To find the pressure at which the mean nearest-neighbour distance of LaS (rock salt) is 2.9078 Å, within 0.0020 Å, I ran a series of calculations with PBE in GPAW. Runs are possible only at 0, 1, 2 and 3 GPa, so that is the set of settings to choose from.

The first run, at 0 GPa, gave 2.9409 Å. Since the value was too high and pressure usually brings the atoms closer together, the sensible next step was 1 GPa. It gave 2.9292 Å. From a linear estimate based on the last two runs, the target should lie near 2.8 GPa, so I went to the nearest available setting, 3 GPa, and got 2.9075 Å. This run, at 3 GPa, gave 2.9075 Å, which is close enough to 2.9078 Å, and so three runs were enough.

Here are all the runs I just described, in the order I made them:

<table>
<tr><th>pressure (GPa)</th><th>mean nearest-neighbour distance (Å)</th></tr>
<tr><td>0</td><td>2.9409</td></tr>
<tr><td>1</td><td>2.9292</td></tr>
<tr><td>3</td><td>2.9075</td></tr>
</table>